The aim is the share of Ga replaced by Al at which GaS (R-3m) has a lattice parameter c of 23.260 Å, to within 0.004 Å. Calculations use r2SCAN+D3(BJ) in the unnamed code. The available settings are 0, 7.14, 12.5 and 25 %. No other setting can be run.

First, 25 %: the run gives 23.310 Å. The opening run, at the extreme setting, gave a value above the target. That leaves settings on a single side, and 7.14 % came next, with a result of 23.262 Å. That result is within the tolerance, and the search stops after two runs.